### Searching among crystals of two elements for a chosen estimated Vickers hardness

Which of 8 crystals of two elements has an estimated Vickers hardness of 3.00 GPa, within 0.09 GPa? Calculations with PET-OMAD-S in UPET 0.3.1, one candidate at a time, can find out.

Earlier calculations already give the volume per atom of each candidate, as the table shows.

| candidate | volume per atom (Å³) |
|---|---|
| Si5Sn (P2/m) | 22.0 |
| SiGe (wurtzite) | 21.2 |
| Si9C (Cm) | 17.6 |
| SiSn3 (P-4m2) | 30.6 |
| Si3Ge11 (R3m) | 22.1 |
| SiGe5 (I-4m2) | 22.2 |
| SiGe3 (P-4m2) | 22.0 |
| Si5Sn3 (C2/c) | 24.9 |

Earlier results for crystals of two elements show that those with a larger volume per atom mostly have a lower estimated Vickers hardness, which helps guide the choice. A calculation for SiGe3 opens the search and yields 6.45 GPa. Above the target, then. Next in line is SiSn3, chosen for its larger volume per atom of 30.6 Å³, and it gives 3.06 GPa. This is the crystal the search was looking for, found after two runs.